## Which of the crystals that contain silicon reaches a target Debye temperature

The target is a Debye temperature of 832.0 K, with a tolerance of 10.0 K. We compute candidates from 15 crystals that contain silicon one after the other, using PET-OMAD-S in UPET. The table below lists the volume per atom of each candidate from earlier calculations.

```
candidate           volume per atom (Å³)
Ti3NbSi2Ge2 (Pmmm)                  15.2
Si3Ge5Sn2 (R3m)                     24.0
BSi2As (I-42d)                      16.1
W2MoSi6 (Fmmm)                      13.3
W3Si (Pm-3n)                        14.7
TiNbSi3Ge (C2)                      14.5
SrMg4Si3 (P4/mmm)                   21.6
Zr3Si2GeN8 (Pm)                     13.5
SiGe5 (I-4m2)                       22.2
BaZn2Si2 (I4/mmm)                   19.8
HfSiS (P4/nmm)                      16.2
TiSi3C4 (Amm2)                      11.0
TiMoSi (Fmmm)                       14.5
V2SiGe (Pmmm)                       13.3
Cu2HgSiTeSeS2 (Cm)                  21.6
```

Among crystals that contain silicon, a larger volume per atom has mostly gone together with a lower Debye temperature in earlier results, and the search makes use of this. The search opens with W2MoSi6. Its Debye temperature is 602.2 K. Too low. Next comes TiSi3C4, with a smaller volume per atom of 11.0 Å³. We obtain 830.5 K. This crystal is the one the search looks for, and the search ends after two runs.